Which of the 13 crystals that contain platinum has a longitudinal speed of sound of 3.304 km/s, within 0.040 km/s? To answer this, candidates were calculated one after another with EAM in LAMMPS 22 Jul 2025. Prior calculations have established the volume per atom of all the candidates, and we summarise them as follows.

| candidate | structure | volume per atom (Å³) |
|---|---|---|
| CoCu3Pt3 | Imm2 | 12.938 |
| CoCu3Pt2 | P3m1 | 12.436 |
| Fe3Ni8Pt | Pmmm | 11.232 |
| Al2Cu4Pt | R3m | 13.443 |
| FeNiPdPt | Pmmm | 12.871 |
| CoNiPt | Imm2 | 11.995 |
| Fe6AgPt | P4/mmm | 12.768 |
| FePt2Mo | Pmmm | 14.270 |
| Co2NiPt | I4/mmm | 11.742 |
| CoNi4PdPt2 | Pmmm | 12.174 |
| AgAu2Pt | P-6m2 | 16.504 |
| Fe2Ni8PdPt | Pm | 11.531 |
| Fe2NiPt | R-3m | 11.964 |

In previous work on crystals that contain platinum, crystals with a larger volume per atom were found for the most part to have a lower longitudinal speed of sound. This observation informed the order in which candidates were examined. We began with FePt2Mo, for which the longitudinal speed of sound was calculated to be 4.337 km/s. To lower the value, a candidate with a larger volume per atom was selected. AgAu2Pt, with 16.504 Å³, gave 3.327 km/s. This crystal thus satisfies the target of 3.304 km/s and concludes the search.